# Search over the thickness of a film with (100) faces for a target density of states near the Fermi level of OsB2 (Pmmn)

At which thickness of a film with (100) faces does the density of states near the Fermi level of OsB2 (Pmmn) come to 0.355 states/eV per atom, within 0.006 states/eV per atom? This is determined with MS2 in GPAW. The geometries were taken from an earlier relaxation with PBEsol. No settings other than 4.3, 5.7, 7.2 and 8.6 Å were considered in the runs.

The first calculation, at 8.6 Å, results in 0.233 states/eV per atom. Since the value at the extreme setting was already too low, the search is limited to the settings on one side. 5.7 Å is tried next and gives 0.339 states/eV per atom. The last step went the right way but not far enough, so 4.3 Å, further on, is tried next. It gives 0.358 states/eV per atom. This is within the tolerance, and the search is ended.